Which of the crystals of three elements has the mean nearest-neighbour distance we want?

Our task is to find, among 14 crystals of three elements, a crystal whose mean nearest-neighbour distance is 1.469 Å, within 0.050 Å. We use SevenNet-0+D3(BJ) in SevenNet and calculate one candidate after another. The mean atomic mass is already known for every candidate. Here it is:

| candidate | structure | mean atomic mass (u) |
|---|---|---|
| MgZnF4 | P-42_1m | 27.61 |
| Sn3CO8 | C2 | 41.34 |
| LaAlO3 | R-3c | 42.78 |
| Sb2Te2Se | R3m | 115.54 |
| GaCuS2 | Amm2 | 49.35 |
| HgCdTe2 | P-4m2 | 142.05 |
| Sb4Te3Se3 | Cm | 110.68 |
| VCu3Te4 | P-43m | 94.00 |
| SiGeO4 | P2_1/c | 27.45 |
| MgB2F8 | P-3m1 | 17.99 |
| AlInBi2 | P-4m2 | 139.94 |
| ZrSO | P2_13 | 46.43 |
| Li3PSe4 | I-42m | 45.96 |
| Sb2Te2Se | R-3m | 115.54 |

Earlier results for crystals of three elements show that those with a higher mean atomic mass mostly have a larger mean nearest-neighbour distance. We use this to guide our choice. First we calculate HgCdTe2 and get a mean nearest-neighbour distance of 2.831 Å. Since the result is too high, the next candidate should have a lower mean atomic mass. We take MgB2F8 (17.99 u) and get 1.459 Å. We have found our crystal, so the search is finished.